Sought here is the pressure that gives InAuPd2 (Heusler) a density of 13.514 g/cm³ within 0.040 g/cm³. The values come from PBEsol in VASP. Runs are possible only at 0, 2.5, 5 and 10 GPa.

With 0 GPa as the starting point, the value is 13.339 g/cm³.

It is known that pressure raises the density. With the current value too low, that points to 2.5 GPa, and the run there gives 13.534 g/cm³.

That meets the target of 13.514 g/cm³: 2.5 GPa, with 13.534 g/cm³, after two runs.

For exactly 13.514 g/cm³, interpolation gives about 2.24 GPa.